At which strain along [0001] under uniaxial stress does LiVO2 (R-3m) reach a density of 4.601 g/cm³, within 0.004 g/cm³? We answer that by running PBEsol calculations in VASP. The runs are limited to -3, -2, -1 and 0 %, with nothing in between.

At 0 %, the result is 4.546 g/cm³.

The value so far is too low, and we know that stretching a crystal usually lowers its density. That points us to −1 %, which gives 4.573 g/cm³.

A straight line through the last two runs hits the target at about −2.0 %. The nearest setting we can use is −2 %, which gives 4.600 g/cm³.

So we're within the tolerance, and that ends the search.